Finding the pressure that gives TaRuPb2O6 (P4/mmm) its wanted lattice parameter a

Calculations with r2SCAN in VASP 6.6.1 tell us at which pressure the lattice parameter a of TaRuPb2O6 (P4/mmm) equals 3.9522 Å within 0.0050 Å. Only the settings 0, 5, 10 and 15 GPa are available for a run, and the search stays within them.

A first run at 10 GPa returns 3.9623 Å. So far the value is too high. We know that pressure usually shortens the lattice parameters. This points to 15 GPa as the next setting, and it yields 3.9367 Å. Between 10 GPa and 15 GPa, which sit next to each other among the settings, the result crosses 3.9522 Å. Neither value lies within the tolerance, so the search ends without a match. 10 GPa gives the nearest result, 3.9623 Å. Interpolating linearly, the target falls at about 12.0 GPa.